Calculations with PBEsol in VASP were used to find the share of Cs replaced by Rb giving CsCl (rock salt) a mean nearest-neighbour distance of 3.344 Å, within 0.009 Å. The set of settings was fixed in advance at 0, 25, 50, 75 and 100 %, so runs could be made at these values only.

The search began at 50 %, which gave 3.372 Å.

The result exceeded the target, but a single run gave no direction. A second run at 75 % gave 3.326 Å.

The search stopped here with no setting inside the tolerance. The target, 3.344 Å, lay between the results of the adjacent settings 50 % and 75 %, and neither was within the tolerance. Of the two, 75 % was closer, with 3.326 Å. A straight line between the results met the target at about 65 %.